This section looks for the strain along [001] under uniaxial stress that gives Zn5Te4Se (Cm) a density of 5.50 g/cm³, within 0.01 g/cm³. All runs use r2SCAN in VASP. Calculations are available only at 0, +1, +2 and +3 %.

At +1 %, the first run gives 5.54 g/cm³. A result that is too high calls for a change of setting. The change is chosen because stretching a crystal usually lowers its density. +3 % is taken next. It yields 5.48 g/cm³.

The last two runs define a straight line. It meets the target at about +2.3 %. The next run is at +2 %, the nearest available setting, and gives 5.51 g/cm³. This value is close enough to the target. The search is complete.